Tuning the band gap of La2LuAlO6 (C2/m) by strain along [001] under uniaxial stress

This search looks for the strain along [001] under uniaxial stress at which the band gap of La2LuAlO6 (C2/m) hits 3.813 eV to within 0.007 eV, using TPSS as implemented in VASP. We did not relax the structures again here. They come from an earlier relaxation with r2SCAN. Calculations can be done at -1.6, -0.8, 0, +0.8 and +1.6 %, and at no other setting.

Our first setting is 0 %. It gives 3.896 eV.

Too high, but one point says nothing about the direction. A second run at -1.6 % gives 3.947 eV.

We moved in the wrong direction. The next run is at +1.6 %, on the other side, and gives 3.808 eV.

That meets the target of 3.813 eV within the tolerance, so no further runs are needed.